Out of 12 crystals that contain silicon, which one has a formation energy of -0.8461 eV/atom, within 0.0700 eV/atom? We calculate formation energy one candidate at a time with LDA in GPAW 26.7.0. Earlier calculations give us the volume per atom for each candidate, listed here:

| candidate | volume per atom (Å³) |
|---|---|
| Zn2SiSnO6 (R3) | 9.527 |
| SiSnPbO6 (P2) | 19.086 |
| SiGe3Se4S4 (P1) | 23.501 |
| CoNiSiSn (P4mm) | 13.179 |
| ZrBeSi (P6_3/mmc) | 13.914 |
| Ti3TaSi4 (Pmmm) | 14.164 |
| SiSn3 (P-4m2) | 29.767 |
| Sr3LaSi8 (C222) | 21.339 |
| WMoSiC (P3m1) | 12.121 |
| CdSiBi2 (P3m1) | 32.289 |
| Ti2TaSiC2 (P-6m2) | 11.779 |
| TaNiSi (half-Heusler) | 14.380 |

For crystals that contain silicon, a larger volume per atom has mostly gone with a higher formation energy in earlier results, so that's a useful guide here.

We begin with CoNiSiSn and get a formation energy of -0.2018 eV/atom. The value being too high, the search turns to Zn2SiSnO6, which has a smaller volume per atom (9.527 Å³). Its calculated value is -2.1397 eV/atom. A linear estimate from the last two runs points to a volume per atom of around 11.965 Å³. So next is WMoSiC, at 12.121 Å³, and the result is -0.1187 eV/atom. From a straight line through the last two results, the target sits at about 11.187 Å³ in volume per atom. Nearest of the remaining candidates is Ti2TaSiC2 (11.779 Å³), which gives -0.8368 eV/atom. So the search stops here: this crystal is the one, found after four runs.